### Screening of crystals that contain cobalt for a specified density

Using SevenNet-l3i5 in SevenNet 0.13.0, we calculated the density for one candidate at a time in order to find which of 12 crystals that contain cobalt reaches 7.0 g/cm³ within 0.3 g/cm³.

The mean atomic mass of every candidate is known in advance and is given in the following table.

| candidate | structure | mean atomic mass (u) |
|---|---|---|
| CoCuPt | P3m1 | 106 |
| CoNiPtSi6 | Imm2 | 53 |
| CoSi | P6_3/mmc | 44 |
| Zr3Co3SiGe2 | P-6 | 69 |
| NbCo2MoSi2 | Pmn2_1 | 60 |
| CoSb2O6 | P4_2/mnm | 44 |
| ZrCo6Si3Ge3 | P-6m2 | 57 |
| Co2Ni2Si3Ge | Pm | 49 |
| CoRu2Sn | Heusler | 95 |
| GdCo3B2 | P6/mmm | 59 |
| InFe3CoIr3 | Pmmm | 115 |
| MnFeCo2Ni2Pd2 | Pmmm | 70 |

The selection relied on a trend seen in earlier results for crystals that contain cobalt, in which a higher mean atomic mass usually accompanies a higher density.

1. InFe3CoIr3 was calculated first, with a density of 13.7 g/cm³.
2. With the result above the target, the search moved to CoNiPtSi6, whose mean atomic mass is lower at 53 u, and obtained 6.3 g/cm³.
3. Joining the last two results by a straight line gives a mean atomic mass of approximately 59 u for the target. The candidate nearest to this, GdCo3B2 (59 u), returned 8.9 g/cm³.
4. Linear estimation from the two most recent results points to a mean atomic mass of about 55 u. Among the remaining crystals, ZrCo6Si3Ge3, with 57 u, is closest and gave 7.5 g/cm³.

On the basis of the results obtained so far and the rule that guided the search, the sought crystal should have a mean atomic mass between 53 u and 57 u. None of the untried candidates falls within this range. The closest value found was that of ZrCo6Si3Ge3, at 7.5 g/cm³.